For Mg2TeS (P4/mmm), the minimum direct gap is to be brought to 1.26 eV, within 0.01 eV, by choice of pressure. Each run is a calculation with PBE in CP2K 2026.2. Before these calculations, the structures were relaxed with r2SCAN. Admissible settings: 0, 2, 4 and 8 GPa. No intermediate values can be computed.

At 0 GPa, the first run yields 1.22 eV. The first run, made at the end of the available range, gave too low a value. This leaves the settings on one side only. Of these, 2 GPa is next, and it yields 1.26 eV. The deviation from the target 1.26 eV is within the tolerance. The search ends here.